Tuning the in-plane stress of Al5GaP6 (P31m) by changing the biaxial strain in the (0001) plane

Our goal was an in-plane stress of -1.8 GPa, within 0.3 GPa, for Al5GaP6 (P31m). The question was which biaxial strain in the (0001) plane gave this, and we found out by calculation with r2SCAN+D3(BJ)-ATM in the unnamed plane-wave code. We could only run calculations at -1.6, -0.8, +0.8 and +1.6 %, so we limited the search to these settings.

As a starting point we chose +0.8 %. The result was 1.6 GPa. We were too high at this stage. Since more stretching needs more tensile stress, we moved to -0.8 %, on the side that should correct this. That run gave -1.7 GPa. That was close enough, and the search ended here.